We determine the biaxial strain in the (0001) plane for which the volume per atom of SnC (wurtzite) equals 16.375 Å³ within 0.030 Å³, and we do so by running PBEsol calculations in ABINIT. Only the settings -0.75, 0, +0.75 and +1.5 % are open to us for calculations.

The search starts at 0 %, where the result is 15.999 Å³.

So far the result is too low. We know that stretching a crystal usually gives it more volume. This points to +0.75 %, which yields 16.196 Å³.

A straight line through the last two runs reaches the target at about +1.43 %. The nearest available setting is +1.5 %, which gives 16.395 Å³.

This lies within the tolerance of the target, so the search ends after three runs.

The following table summarises each run of this search in the order it takes place.

| strain (%) | volume per atom (Å³) |
|---|---|
| 0 | 15.999 |
| 0.75 | 16.196 |
| 1.5 | 16.395 |